## Finding the share of O replaced by N that gives PbTiO3 (P4mm) a set lattice parameter c

The aim is to find the share of O replaced by N that gives PbTiO3 (P4mm) a lattice parameter c of 4.7442 Å, to within 0.0100 Å. We run calculations with MACE-MPA-0 in MACE 0.3.16 to find it. Only the following settings are possible for the runs: 0, 5.56, 8.33 and 16.67 %.

At 16.67 %, the first run gives 4.6044 Å.

The search started at one end of the range, and the result was too low. That leaves only the settings on one side. I chose 5.56 % for the next run. The result was 4.8096 Å.

We draw a straight line through the last two results. It meets the target at about 9.1 %. So we run at 8.33 %, the closest available setting, and get 4.7505 Å.

This is within the tolerance, and the search is finished.